Take 14 crystals that contain carbon. We look for a Drude plasma energy of 5.67 eV, with a tolerance of 0.10 eV. We calculate one crystal after another with PBEsol in VASP 6.6.1. The table below lists the Fermi velocity for each candidate. These values come from earlier calculations.

| candidate | structure | mean Fermi velocity (×10⁵ m/s) |
|---|---|---|
| WSiC2 | R3m | 3.4 |
| NbMoSiC | P3m1 | 2.8 |
| TaSiC2 | R3m | 3.7 |
| CrMoC2 | P-3m1 | 3.0 |
| Hf2InC | R-3m | 6.2 |
| LaNiC2 | Amm2 | 2.9 |
| WSiC2 | P-4m2 | 4.1 |
| La2HC | R-3m | 4.2 |
| HfCrC | P3m1 | 2.0 |
| HfTiCO | P4/mmm | 6.3 |
| TiVC2 | R-3m | 4.2 |
| TaWC | P3m1 | 6.7 |
| HfTiCN | R3m | 6.7 |
| TiTaC | P3m1 | 2.7 |

Among crystals that contain carbon, earlier results link the two properties. A higher Fermi velocity mostly comes with a higher Drude plasma energy. That guides the next choice.

The search begins with Hf2InC. Its Drude plasma energy is 4.14 eV. We fell short. So we pick TaWC, which has a higher Fermi velocity of 6.7 ×10⁵ m/s. The result is 5.74 eV. That result falls inside the tolerance. The search ends here with this crystal, after two runs.